**Searching among crystals of three elements for a given minimum direct gap**

This section searches 12 crystals of three elements for a crystal with a minimum direct gap of 4.440 eV, to within 0.100 eV. Each candidate in turn is calculated in VASP with G0W0@PBEsol. The structures used here are those obtained from a preceding relaxation with r2SCAN+D3(BJ). For every candidate the mean atomic mass is known in advance. The values are given below.

| candidate | structure | mean atomic mass (u) |
|---|---|---|
| ZrHf4S10 | C2/m | 75 |
| H3C4S | P2_1/c | 10 |
| Ga2TeSe | P6_3mc | 87 |
| In4Se3S | P3m1 | 91 |
| HfSnS4 | P-3m1 | 71 |
| Ga2SeS | R3m | 63 |
| Ga2SeS | P-6m2 | 63 |
| W2SeS3 | Cm | 90 |
| H3C4O | P2_1/c | 8 |
| AlB3N4 | P-6m2 | 14 |
| BiSBr | Pnma | 107 |
| H3SeC4 | P2_1/c | 16 |

Within crystals of three elements, earlier results show the minimum direct gap mostly falling as the mean atomic mass rises, so that a higher mean atomic mass points to a smaller minimum direct gap. This guides the selection. Calculated first, H3C4O has a minimum direct gap of 5.008 eV. The result lies above the target. The next candidate therefore has a higher mean atomic mass, namely H3SeC4 at 16 u, and gives 4.082 eV. A straight line through the last two results puts the target at a mean atomic mass of about 13 u. Of the crystals left, AlB3N4 comes nearest, at 14 u, and gives 4.399 eV. This crystal is the one sought, and the search ends after three runs.